Finding the strain along [001] under uniaxial stress that gives TiRuPb2O6 (I4/m) the volume per atom we want

At what strain along [001] under uniaxial stress does the volume per atom of TiRuPb2O6 (I4/m) reach 12.01 Å³, to within 0.01 Å³? In this example we answer that question with PBEsol calculations in VASP. Runs are possible at -1.6, -0.8, 0, +0.8 and +1.6 %, and at no other settings in between or beyond these.

We begin at 0 %, which gives 12.07 Å³.
With the value currently too high, we can use the fact that stretching a crystal usually gives it more volume. This points us to -1.6 %, which gives 12.01 Å³.
That is close enough to the target of 12.01 Å³, and we can stop.